Using PBEsol in Quantum ESPRESSO 7.5, we searched for the pressure at which the lattice parameter c of La3Ti2N3O4 (I-4m2) came to 20.368 Å, within 0.020 Å. For this question, the available settings were 0, 4, 8 and 12 GPa, and each run used one of these values.

A first run was made at 8 GPa. It gave 20.233 Å. At this point the value was too low. From physics, pressure usually shortens the lattice parameters. Following this, 4 GPa was run next and gave 20.366 Å. This was within the tolerance of the target, so the search ended.